The target is a volume per atom of 24.4 Å³ for SrHg2Si2 (Imm2), within 0.1 Å³. The setting to vary is biaxial strain in the (001) plane. Each run uses PBE in VASP. The settings at which a calculation may be performed are restricted to -2.4, -1.2, 0, +1.2 and +2.4 %.

A first calculation at 0 % gives 23.9 Å³. So far the result was too low. It is known that stretching a crystal usually gives it more volume. That pointed to +1.2 % as the next setting. The run gave 24.3 Å³. This result is within the tolerance. In total the search used two runs.